**Searching crystals that contain aluminium for a given minimum direct gap**

This search looks for a crystal with a minimum direct gap of 0.616 eV, within 0.090 eV, among 11 crystals that contain aluminium. The minimum direct gap is calculated with GLLB-SC in GPAW, one candidate at a time. The calculations start from structures that had already been relaxed with r2SCAN.

Each candidate's mean atomic mass is available before the search starts. The values are as follows.

```
candidate	mean atomic mass (u)
AlAs (zinc blende)	51
AlIn2Sb3 (I-4m2)	104
AlGa2P3 (Cm)	43
Ga3AlAs4 (I-42m)	67
Al2AsP (P3m1)	40
ZnAlInTe2S2 (C2)	75
AlB2N3 (Imm2)	15
InAlN2 (Pmn2_1)	42
Al2Ga3As5 (Imm2)	64
AlGaSbAs (P3m1)	73
Al3GaIn2As3P3 (Cm)	58
```

Earlier results for crystals that contain aluminium show that those with a higher mean atomic mass mostly have a smaller minimum direct gap. This guides the choice of candidates.

The search starts with AlGaSbAs. The result is 0.963 eV. The target is lower than this result. The next choice is ZnAlInTe2S2, whose mean atomic mass is higher, at 75 u. It gives 1.861 eV. For ZnAlInTe2S2, the value went the wrong way. The mean atomic mass alone does not determine the result. The search goes on. Since the value is too high, the next crystal needs a higher mean atomic mass. AlIn2Sb3 has a mean atomic mass of 104 u. Its calculated value is 0.619 eV. Its result matches the target of 0.616 eV within the tolerance. This crystal is the one sought.